**Matching a required band gap within a set of crystals that contain indium**

Among 11 crystals that contain indium, one is sought whose band gap equals 0.563 eV within 0.040 eV. The candidates are calculated one after the other with LDA in FLEUR. Before these calculations, the structures were relaxed with r2SCAN.

Already known for all candidates is the mean atomic mass, listed in the table below.

| candidate | mean atomic mass (u) |
|---|---|
| InAg2 (Cm) | 110.2 |
| InTlTe2 (I4/mcm) | 143.6 |
| Al3InP4 (P-43m) | 40.0 |
| Al2InSb3 (I-4m2) | 89.0 |
| InAuGe (half-Heusler) | 128.1 |
| InBiSb (P6_3/mmc) | 148.5 |
| Y3In2N5 (Immm) | 56.6 |
| Y2ScInN4 (Cmme) | 49.2 |
| AlGaIn2P4 (P-42m) | 56.3 |
| YSc2In2N5 (Amm2) | 47.8 |
| ScIn2BN4 (C2/m) | 42.7 |

The choice is guided by earlier results for crystals that contain indium: where the mean atomic mass is higher, the band gap mostly takes a smaller value.

1. For Y3In2N5, the first candidate, the calculation gives 0.811 eV.
2. The value is too high. Taking Al2InSb3 next, whose mean atomic mass is 89.0 u and thus higher, gives 0.551 eV.

This crystal therefore satisfies the condition, and the search ends after two runs.